## Which pressure gives HfTi2MoN4 (P3m1) the wanted lattice parameter c

To find the pressure that gives HfTi2MoN4 (P3m1) a lattice parameter c of 10.6672 Å within 0.0040 Å, I ran PBE calculations in VASP 6.6.1. Settings other than 0, 1.5, 3, 4.5 and 6 GPa cannot be run.

The first setting is 0 GPa. The result is 10.7228 Å. The value so far is too high. Since pressure usually shortens the lattice parameters, the next run was 3 GPa, which gave 10.6863 Å. The linear estimate from the last two runs is about 4.6 GPa. The closest setting available is 4.5 GPa, giving 10.6687 Å. So the setting is 4.5 GPa: it gives 10.6687 Å, close enough to 10.6672 Å.

Below is each run mentioned so far, in the sequence in which it was carried out.

| pressure (GPa) | c (Å) |
|---|---|
| 0 | 10.7228 |
| 3 | 10.6863 |
| 4.5 | 10.6687 |